# Finding the biaxial strain in the (001) plane that gives Ta3W2C5 (C2/m) a target volume per atom

Target: a volume per atom of 10.669 Å³ for Ta3W2C5 (C2/m), give or take 0.030 Å³. The setting to find is the biaxial strain in the (001) plane. Calculations are done with PBEsol in GPAW. The available settings are -4.5, -3, -1.5 and 0 %. There are no runs at any other setting.

At -3 %, the result is 10.255 Å³. The value so far is too low. Since stretching a crystal usually gives it more volume, the next setting to try is -1.5 %, on the side that this points to. It gives 10.461 Å³.

A straight line through the last two runs reaches the target at about 0.0 %. The nearest available setting is 0 %, which gives 10.671 Å³. Inside the tolerance. The search finishes after three runs.